Aim: the pressure that brings the lattice parameter a of Zr3NbO8 (R-3m) to 3.5934 Å, within 0.0020 Å. Method: SevenNet-0 in SevenNet 0.13.0. I can run the calculations only at the following settings: 0, 2.5, 5 and 7.5 GPa.

My first calculation is at 0 GPa, with a result of 3.6219 Å.

The last run left the value too high. Given that pressure usually shortens the lattice parameters, the next setting should be 5 GPa. With it I get 3.5946 Å.

With this the target is met, and I close the search after two runs.